To find where the minimum direct gap of MoO3 (P2_1/m) equals 2.50 eV within 0.01 eV, we vary the biaxial strain in the (001) plane and calculate each setting with rev-vdW-DF2 in Quantum ESPRESSO 7.5. We compute this quantity only at -1.5, -1, -0.5 and 0 %.

A first calculation at 0 % gives 2.67 eV.

Because the first run sits at an extreme setting and its value exceeds the target, every remaining candidate lies on one side. The next run uses -0.5 % and yields 2.59 eV.

Drawing a straight line through the two latest results places the target at about -1.06 %. At the nearest setting, -1 %, we find 2.50 eV.

The result meets the tolerance, and no further runs are needed.